This search goes through 12 crystals that contain bromine looking for a density of 2.533 g/cm³ (tolerance 0.070 g/cm³). Each candidate is calculated on its own, using r2SCAN in VASP 6.6.1.

We already have the mean atomic mass for all candidates, listed here:

| candidate | structure | mean atomic mass (u) |
|---|---|---|
| Li6Br3N | P-3m1 | 30 |
| KTlBr2 | P-3m1 | 101 |
| CsHgBr3 | cubic perovskite | 115 |
| Rb3SbBr6 | Fm-3m | 86 |
| K2HBrO | P2_1/m | 35 |
| Cs2AgBiI2Br4 | I4/mmm | 116 |
| CsKBr2 | P-3m1 | 83 |
| Cs4GePb3Br12 | Im-3m | 109 |
| RbK2BiBr6 | Fm-3m | 85 |
| Ca2I3Br | C2/m | 90 |
| Li2SnBr4Cl2 | I4/mmm | 58 |
| Cs2Rb2Br2O | I4/mmm | 88 |

Earlier work on crystals that contain bromine suggests a rule of thumb: where the mean atomic mass is higher, the density is mostly higher too. We follow it here.

The first run is Cs2Rb2Br2O, giving 3.537 g/cm³. The last result is above the target, so the search moves to a lower mean atomic mass. Li2SnBr4Cl2, with 58 u, gives 3.292 g/cm³. Too high, so we chose K2HBrO, with a lower mean atomic mass of 35 u. It gives 2.542 g/cm³. So this crystal is the one the search was after. Done after three runs.